At which biaxial strain in the (0001) plane does the volume per atom of Zn2CdHgSe4 (P3m1) reach 26.3 Å³, within 0.1 Å³? Calculations with PBEsol in VASP answer this. Calculations are available only at the following settings: 0, +1, +2 and +3 %.

Our starting point is 0 %, which gives 25.4 Å³. The value so far is too low. Since stretching a crystal usually gives it more volume, the next setting should lie on the side this indicates, so we try +2 %. It gives 26.1 Å³. From a straight line through the two most recent results, the target lies at about +2.6 %. So the next run is at +3 %, the nearest available setting. It gives 26.4 Å³. This lies close enough to the target, and we stop here.

The following table gathers every run from this section, in the order in which it was performed.

```
strain (%)  volume per atom (Å³)
0                           25.4
2                           26.1
3                           26.4
```